At which biaxial strain in the (0001) plane does the mean nearest-neighbour distance of TaNb4N5 (P-6m2) come to 2.253 Å, within 0.001 Å? The question was answered with PET-OMat-S calculations carried out in UPET. Runs are available at 0, +0.5, +1 and +1.5 % and at no other settings, which means the setting in question can only be one of these.

The first run, at 0 %, gives 2.239 Å. It is known that stretching a crystal usually moves its atoms apart. With the current value too low, this pointed the search toward +1 %, and the run there gave 2.249 Å. A linear estimate from the last two results places the target near +1.40 %. The closest setting available is +1.5 %, where the value is 2.253 Å. The result is within the tolerance of the target, which concludes the search.